At which pressure does the volume per atom of ZnTe (zinc blende) reach 29.52 Å³, within 0.10 Å³? This is answered by calculations with PBE in Quantum ESPRESSO. Calculations are available only at the following settings: 0, 1, 2 and 4 GPa.

A first calculation at 4 GPa returns 27.36 Å³. Because pressure lowers the volume per atom, a result that is too low tells us which side to search next. The protocol takes 2 GPa and obtains 28.29 Å³. A straight line through the last two runs reaches the target at about −0.6 GPa. The nearest available setting is 0 GPa, which gives 29.46 Å³. The result lies close enough to the target of 29.52 Å³, and the search stops after three runs.